Which strain along [110] under uniaxial stress gives Sr2AlSbO6 (Fm-3m) the wanted minimum direct gap

The minimum direct gap of Sr2AlSbO6 (Fm-3m) was to be brought to 1.67 eV, within 0.01 eV, by choosing the strain along [110] under uniaxial stress. Each run used PBE in VASP 6.6.1. Runs were possible only at 0, +0.75, +1.5 and +2.25 %.

Run 1 was made at +0.75 % and gave 1.79 eV. One run above the target left the direction open, so the next was made at 0 %. It gave 1.85 eV. A linear estimate from the last two runs put the target near +2.25 %. The run at +2.25 %, the closest setting available, gave 1.67 eV. The result fell inside the tolerance, so no further runs were made. The search took three runs.